### Finding the thickness of a hydrogen-capped film with (110) faces that gives SiGe (zinc blende) a chosen ionisation energy

The goal here is to find the thickness of a hydrogen-capped film with (110) faces at which SiGe (zinc blende) has an ionisation energy of 4.61 eV, within 0.01 eV. We answer this with PW91+SOC, using GPAW 26.7.0. The crystal structures were relaxed beforehand with PBEsol, a different method from the one used for these calculations. Keep in mind that the settings are fixed in advance. Only 5.9, 7.9, 9.8 and 11.8 Å can be used.

The first run, at 11.8 Å, gives 4.51 eV. The first run was made at an extreme setting, and the result was below the target. This leaves settings on one side only. We therefore try 7.9 Å next and obtain 4.61 eV. Since this is close enough to 4.61 eV, the search is complete.